**Finding a crystal with the wanted work function among films with (001) faces**

I looked for a crystal among 8 films with (001) faces with a work function of 4.4 eV, give or take 0.1 eV. Each candidate was calculated in turn with BLYP in SIESTA 5.4.2.

For each candidate, the mean nearest-neighbour distance from earlier calculations is as follows.

```
candidate,film,mean nearest-neighbour distance (Å)
NiCu4(001),"11 Å, Cu at the surface",2.51
NiCu3Ag(001),"11 Å, Ag at the surface",2.53
RuO2(001),"8 Å, Ru at the surface",1.90
Nb2Ru3O10(001),"8 Å, Nb at the surface",1.90
Ti2Ru3O10(001),"8 Å, Ti at the surface",1.88
Ir2Ru3O10(001),"8 Å, Ir at the surface",1.92
FeNiCu3(001),"11 Å, Fe at the surface",2.48
AlNiCu3(001),"11 Å, Al at the surface",2.54
```

I chose the next candidate using a trend from earlier results for films with (001) faces: where the mean nearest-neighbour distance is larger, the work function is mostly smaller. I began with AlNiCu3(001) and got 3.8 eV. To bring the value up I chose Ir2Ru3O10(001), with a smaller mean nearest-neighbour distance (1.92 Å). It gives 4.4 eV. This is the crystal I was looking for, so the search ends here.